Calculations with LDA in Elk, made for one candidate at a time, are used to identify which of 11 crystals of two elements has a minimum direct gap of 1.326 eV, within 0.200 eV. The geometries come from an earlier relaxation with r2SCAN+D3(BJ).

Known values of the mean atomic mass for all candidates appear in the table below.

```
candidate,structure,mean atomic mass (u)
ZnTe,R-3m,96.5
GaSe,C2/m,74.3
LiCl,rock salt,21.2
BeS,NiAs type,20.5
SiSe2,CdI2 type,62.0
HBr,I4mm,40.5
LiCl,CsCl type,21.2
ZrCl4,P2/c,46.6
LiCl,I4/mmm,21.2
HgBr,I4/mmm,140.2
BeS,P-3m1,20.5
```

For crystals of two elements, earlier results indicate that the minimum direct gap is mostly smaller where the mean atomic mass is higher. This trend guides the choice. The first candidate is BeS (P-3m1), with a calculated minimum direct gap of 4.531 eV. Because the last result is too high, GaSe is chosen next for its higher mean atomic mass, 74.3 u. It yields 1.302 eV. That crystal meets the target of 1.326 eV, and the search stops here.